The goal is to find the share of Ba replaced by Sr at which the maximum zone-centre vibration frequency for BaO (rock salt) comes to 279.31 cm⁻¹, within 5.00 cm⁻¹. I ran MACE-MPA-0 calculations in MACE at several settings. We can only run at 0, 25, 50, 75 and 100 %, which means the closest match among those is the best we can report.

I started at 25 % and got 221.39 cm⁻¹. That falls short of the target. To find the direction, the second run is at 0 %, giving 191.62 cm⁻¹. Going by a straight line through the previous two points, the target should be near 74 %. At 75 %, the nearest setting on offer, the result is 281.28 cm⁻¹. That sits within the tolerance of the target, so no further runs are needed. Total: three runs.